## Search over pressure for a set volume per atom of ZnCu2SnO4 (P-3m1)

The task is to find the pressure for which the volume per atom of ZnCu2SnO4 (P-3m1) equals 12.962 Å³, allowing 0.040 Å³. Runs are done with rigid-ion Morse in LAMMPS 22 Jul 2025. Calculations are limited to the settings 0, 2, 4 and 8 GPa.

At 0 GPa the result is 13.204 Å³. The result is too high, and pressure lowers the volume per atom. Moved to 2 GPa accordingly, which gives 12.962 Å³. Inside the tolerance, so search finished. Total: two runs.